**Al2NiRu (P4/mmm): setting the Fermi velocity by adjusting the biaxial strain in the (001) plane**

To find the biaxial strain in the (001) plane at which Al2NiRu (P4/mmm) has a Fermi velocity of 5.653 ×10⁵ m/s (within 0.006 ×10⁵ m/s), I did a series of r2SCAN runs with VASP 6.6.1. The structures had already been relaxed with PBEsol before any of these calculations. Bear in mind that the only settings available for runs are -3, -2, -1 and 0 %.

To begin with I did a run at -1 % and got 5.591 ×10⁵ m/s.

This falls short of the target. With only one point it is unclear in which direction to move, so the next run was at -2 %, which gave 5.655 ×10⁵ m/s.

That falls within the tolerance, so no further runs were needed.